**Screening crystals that contain barium for a chosen effective hole mass**

Which of 10 crystals that contain barium has an effective hole mass of 0.339 mₑ, within 0.040 mₑ? The effective hole mass is calculated with PBEsol in the unnamed code, one candidate at a time.

For each candidate, the minimum direct gap is known from earlier calculations:

```
candidate    structure  minimum direct gap (eV)
BaMgSO            Cmcm                     2.50
BaCdSO            Cmcm                     1.63
Ba3SeS2          P-3m1                     2.06
Ba2MgS3          P-3m1                     2.32
Ba3In2Se3O3       Imm2                     0.48
BaNa2SiTe4       I-42m                     0.96
BaLa3As3S        P-6m2                     1.11
BaScBO3F2        P-62c                     5.36
Ba8As4H2O       I4/mmm                     0.56
Ba3Hf2SnO9      P4/mmm                     2.92
```

Among crystals that contain barium, a larger minimum direct gap mostly goes with a larger effective hole mass, according to earlier results. The search uses this.

The search starts with Ba2MgS3: 0.508 mₑ. This is more than the target, which points toward a smaller minimum direct gap. Ba3SeS2, with 2.06 eV, gives 0.541 mₑ. Ba3SeS2 does not follow the rule of thumb: its result is further from the target. Other factors besides the minimum direct gap play a part, and the search continues. To bring the value down, BaCdSO is chosen for its smaller minimum direct gap (1.63 eV). Result: 0.620 mₑ. Moving to BaCdSO took the result away from the target, so the minimum direct gap is only a rough guide. The search goes on. Since the value is too high, we choose BaLa3As3S, with a smaller minimum direct gap of 1.11 eV, and obtain 0.354 mₑ. The search therefore ends here with the crystal sought.